The question is which of 13 crystals that contain molybdenum has a volume per atom of 17.267 Å³, within 0.500 Å³. The volume per atom is calculated with PBE in the unnamed code, one candidate after the other.

The table lists the mean atomic mass of each candidate. These values are already known.

```
candidate   structure  mean atomic mass (u)
HfMo        CsCl type                 137.2
Mo3Ge2         P4/nmm                  86.6
TiMo2Ge6         Immm                  75.1
BaMoC2         P4/mmm                  64.3
Mo3As           P-6m2                  90.7
Mo2H3           P-3m1                  39.0
Mo2Cl          P4/nmm                  75.8
NbMoTe4         P-3m1                 116.5
LiMo3      Cu3Au type                  73.7
MoS2         I4_1/amd                  53.4
MoH6            P-3m1                  14.6
Mo3H            I-4m2                  72.2
W2MoGe6        I4/mmm                  99.9
```

The choice follows a trend seen in earlier results for crystals that contain molybdenum. When the mean atomic mass is higher, the volume per atom is mostly larger too.

1. First we calculate BaMoC2. The volume per atom is 23.879 Å³.
2. This is too high. So a crystal with a lower mean atomic mass is next: MoH6, with 14.6 u. It gives 11.446 Å³.
3. A straight line through the last two results points to a mean atomic mass of about 37.9 u. So Mo2H3, with 39.0 u, is next. This gives 7.794 Å³.
4. Mo2H3 goes the wrong way. The mean atomic mass alone does not decide the result. We continue. Since the last result fell short of the target, MoS2 was tried next, as its mean atomic mass of 53.4 u was higher. It gave 17.489 Å³.

This is the crystal the search looked for.